### Picking out one of the crystals that contain niobium with a given volume per atom

Among 15 crystals that contain niobium, which one has a volume per atom of 15.471 Å³, within 0.300 Å³? We calculate the volume per atom one candidate at a time with PET-OMat-S in UPET. For every candidate the mean atomic mass is already known, and here it is:

```
candidate	mean atomic mass (u)
TaNb2WMo (Amm2)	129.3
TiNbSi2 (Immm)	49.2
TaNb2Co3 (Cm)	90.6
Zr2NbMo3N6 (P3m1)	53.9
TiNbC2 (P6_3mc)	41.2
NbRu4MoC6 (P-6m2)	55.4
Nb6InSn (Pm-3)	98.9
HfNbSi2Ge2 (C2)	78.8
ZrNbCN (P3m1)	52.5
ZrNbN2 (Imma)	53.0
TaNbC (P2_1/m)	95.3
Zr2NbO6 (I4/mmm)	41.3
NbGe2B (R3m)	62.2
NbAlNiCu (P4mm)	60.5
NbMoN2 (Pmm2)	54.2
```

What guides the choice is a trend in earlier results for crystals that contain niobium: where the mean atomic mass is higher, the volume per atom is mostly larger too.

The first calculation is for NbRu4MoC6, and the result is 10.159 Å³.

Since that is too low, Nb6InSn, with a higher mean atomic mass of 98.9 u, is next. Result: 18.966 Å³.

Following a straight line through the last two results lands at a mean atomic mass near 81.6 u. HfNbSi2Ge2, at 78.8 u, is the nearest remaining match, and it gives 16.297 Å³.

The linear estimate from the last two results is a mean atomic mass of about 72.6 u. Of those left, NbGe2B is nearest, with 62.2 u, and it comes out at 15.570 Å³.

That settles it: this crystal is the one we were looking for.